### The formation energy across crystals of four elements and the search for a target value

The target is a formation energy of -0.47 eV/atom, within 0.07 eV/atom, among 12 crystals of four elements. We evaluate the candidates singly with PW91 in SIESTA. We start from the mean atomic mass, which the table gives for each candidate.

| candidate | structure | mean atomic mass (u) |
|---|---|---|
| Be2HgSeS2 | Imm2 | 60.3 |
| CaCdAsCl | P-6m2 | 65.7 |
| SrCaTi2O6 | P4/mmm | 31.9 |
| Ni2Pd2SiGe3 | Pm | 72.0 |
| LaCuNCl | R3m | 63.0 |
| Al4Ni3Cu2Pt | P3m1 | 60.6 |
| MgReBiSb | I4/mmm | 135.3 |
| Cu2AuAsSe4 | P-42m | 89.4 |
| TiIrRu2Si4 | Pm | 69.3 |
| Li4H3BrO3 | P2_1/m | 14.4 |
| Ba4GeTe4Se | R3m | 121.1 |
| LiSbSeS | Pm | 59.9 |

The search draws on earlier results for crystals of four elements, in which the formation energy is mostly higher where the mean atomic mass is higher.

The first candidate is LiSbSeS, and its formation energy comes out as -0.68 eV/atom.

The value falls short, so we move to CaCdAsCl, with a higher mean atomic mass of 65.7 u. It returns -1.17 eV/atom.

Contrary to the rule of thumb, CaCdAsCl takes the value further from the target. The mean atomic mass alone does not decide the outcome, and we continue. Since the value lies below the target, we choose a higher mean atomic mass and calculate Cu2AuAsSe4 (89.4 u), which gives 0.04 eV/atom.

From a linear estimate, the target lies at a mean atomic mass of about 79.4 u. Among the candidates left, Ni2Pd2SiGe3 is closest with 72.0 u, giving -0.34 eV/atom.

Since the value lies above the target, we choose a lower mean atomic mass and calculate TiIrRu2Si4 (69.3 u), which gives -0.48 eV/atom.

That matches the target of -0.47 eV/atom, and the search stops after five runs.